# Adjustment of the biaxial strain in the (010) plane to reach a chosen maximum zone-centre phonon frequency without LO shift for Si3Sn (Fmm2)

Target: a maximum zone-centre phonon frequency without LO shift of 476 cm⁻¹ for Si3Sn (Fmm2), within 1 cm⁻¹. The setting varied is biaxial strain in the (010) plane, and each run is carried out with PBEsol in VASP 6.6.1. Runs are possible at -1.5, -0.75, 0, +0.75 and +1.5 % and at no other setting.

The first run, at -0.75 %, gives 481 cm⁻¹. The result exceeds the target. To establish the direction, a further run is made at -1.5 %, returning 486 cm⁻¹. A straight line through the last two runs reaches the target at about 0.00 %. The nearest available setting is 0 %, which gives 476 cm⁻¹. As this falls within the tolerance, the search is complete after three runs.